## Lattice parameter c of Ti2MoN3 (I4/mmm) as a function of pressure

Task: find the pressure at which Ti2MoN3 (I4/mmm) has a lattice parameter c of 12.643 Å, give or take 0.010 Å. Each run uses PET-MAD-S 1.6 in UPET. The available settings are 0, 4, 8, 12 and 16 GPa. No others can be run.

Run one, at 12 GPa, returns 12.586 Å.

The current value is too low. It is known that pressure usually shortens the lattice parameters. This points towards 4 GPa, which gives 12.698 Å.

From the last two runs, a linear estimate gives roughly 7.9 GPa. The closest setting we can use is 8 GPa. There the value is 12.641 Å.

That lies within the tolerance. The search is complete after three runs.